# Finding the biaxial strain in the (100) plane that gives Si3Ge (P-4m2) a target volume per atom

For Si3Ge (P-4m2), which biaxial strain in the (100) plane brings the volume per atom to 21.223 Å³, within 0.050 Å³? Each trial is a PBEsol calculation in Quantum ESPRESSO 7.5. The available settings are -1, 0, +1 and +2 %. There are no runs at any other setting.

First run, at 0 %: 20.607 Å³.
The value so far is too low. Since stretching a crystal usually gives it more volume, the next setting to try is +2 %, on the side that this points to. It gives 21.248 Å³.
That is close enough to 21.223 Å³, within the tolerance, so the search ends after two runs.